At which share of S replaced by Se does BiSbS3 (single layer) reach a band gap of 1.22 eV, within 0.02 eV? We settle this with HSE06 calculations done in VASP. We did not relax the structures with the same method. They had been relaxed with PBE before these calculations. The setup allows runs at 0, 33.3, 55.6, 88.9 and 100 % only, and nothing in between.

A first run at 33.3 % yields 1.17 eV. That is too low, and one run does not tell us which way to go, so we made a second run at 0 %. It gives 1.28 eV. We stopped here with no setting inside the tolerance. The results for 0 % and 33.3 %, two neighbouring settings, lie on either side of 1.22 eV. The closest is 33.3 % with 1.17 eV, and a straight line between the two points reaches the target near 18 %.